This search looks for the biaxial strain in the (11-20) plane that brings the volume per atom of Ti2SiGe (P-6m2) to 16.802 Å³ within 0.010 Å³. All runs use PBEsol in VASP. Runs are possible at -2, -1, 0, +1 and +2 % only, so the answer has to be one of these settings.

Starting at +1 %, the calculation gives 16.964 Å³.
The value so far is too high. Since stretching a crystal usually gives it more volume, the next setting is 0 %, which gives 16.918 Å³.
Drawing a straight line through the last two results puts the target at about -2.5 %. Of the available settings, -2 % is nearest, and it gives 16.797 Å³.
That result lies close enough to 16.802 Å³, so no further run is needed.

Below, the runs are collected in the order in which they were performed.

\begin{tabular}{lr}
\hline
strain (\%) & volume per atom (Å³) \\
\hline
1 & 16.964 \\
0 & 16.918 \\
-2 & 16.797 \\
\hline
\end{tabular}